The pressure at which the lattice parameter a of Ag (fcc) equals 4.04 Å, to within 0.01 Å, is found by calculations in VASP with r2SCAN. The set of settings for which results can be obtained is limited to 0, 3, 6 and 9 GPa.

At 0 GPa, the first run yields 4.11 Å. The last result is too high, and pressure usually shortens the lattice parameters. Accordingly, 6 GPa is tried next. It yields 4.04 Å. This meets the target 4.04 Å within the tolerance. The search ends, having taken two runs.